The question is at which biaxial strain in the (0001) plane the strain normal to the plane of BeSe (wurtzite) reaches 0.58 %, within 0.10 %. Calculations with PBEsol in VASP 6.6.1 answer it. Runs are possible only at the following settings: -3, -1.5, +1.5 and +3 %.

At +1.5 %, the first run gives -0.52 %.

The last result was too low. It follows from physics that a crystal that is stretched in a plane usually gets thinner across it. The search accordingly proceeds to -1.5 %. The run gives 0.54 %.

This lies within the tolerance. The search ends after two runs.